### A crystal with the wanted minimum direct gap among crystals of three elements

We go through 9 crystals of three elements one at a time, computing the minimum direct gap with PBE in ABINIT 10.8.3, until one lands within 0.05 eV of 0.78 eV. The structures come from an earlier relaxation with rev-vdW-DF2, a different method from the one used here.

For guidance we list the known mean atomic mass of each candidate:

| candidate | structure | mean atomic mass (u) |
|---|---|---|
| Ge8Se7S | Cm | 72.87 |
| Sc2Ge2Te5 | P-3m1 | 97.02 |
| CdPbO2 | P4mm | 87.90 |
| W2Se3S | P3m1 | 106.11 |
| Mo2Te3Se | P3m1 | 108.95 |
| AlB2N3 | P6_3/mmc | 15.10 |
| Ge2Sb2Te5 | P-3m1 | 114.09 |
| CrWSe4 | P-6m2 | 91.95 |
| Pb8Se7S | Amm2 | 140.15 |

Earlier results for crystals of three elements show that those with a higher mean atomic mass mostly have a smaller minimum direct gap. This guides the choice of candidates.

We start with W2Se3S and get 1.24 eV. That is too high, so we move to a crystal with a higher mean atomic mass: Pb8Se7S, at 140.15 u. It gives 0.33 eV. Linear estimate: a mean atomic mass of about 123.32 u. Nearest remaining candidate: Ge2Sb2Te5 (114.09 u). Result: 0.28 eV. Against expectation, Ge2Sb2Te5 takes us further from the target. Clearly the mean atomic mass is not the only factor. We carry on. Since the value is too low, we try Mo2Te3Se, which has a lower mean atomic mass (108.95 u). Result: 0.80 eV. This crystal is the one the search looks for, so it stops here.